Searching crystals that contain oxygen for a wanted band gap

Suppose we want a crystal with a band gap of 3.04 eV, give or take 0.20 eV, among 11 crystals that contain oxygen. We calculate the band gap of the candidates one by one with PBEsol, using SIESTA 5.4.2.

The following table gives, for each candidate, the mean nearest-neighbour distance found in earlier calculations.

| candidate | mean nearest-neighbour distance (Å) |
|---|---|
| MgCuO2 (P4/mmm) | 2.095 |
| Mg2TiO4 (spinel) | 1.913 |
| Nb2O5 (I4/mmm) | 1.909 |
| SrRuSO2 (P4/mmm) | 2.222 |
| Si2GeSnO8 (P2/m) | 1.831 |
| MgSi2SnO7 (C2) | 1.718 |
| SiGe2SnO8 (P2) | 1.845 |
| SrRuO3 (Cmcm) | 2.089 |
| ZrHfSi2O8 (C222) | 1.835 |
| LuScB2O6 (R-3) | 1.544 |
| Li8WO6 (R-3) | 1.923 |

Among crystals that contain oxygen, earlier results show that the band gap is mostly smaller when the mean nearest-neighbour distance is larger. This guided which candidate we tried.

1. Our first choice is Nb2O5, with a calculated band gap of 0.86 eV.
2. We need to bring the value up, so the next crystal should have a smaller mean nearest-neighbour distance. We pick MgSi2SnO7 (1.718 Å) and get 3.09 eV.

This crystal fulfils the target of 3.04 eV. It is the one we were looking for, found after two runs.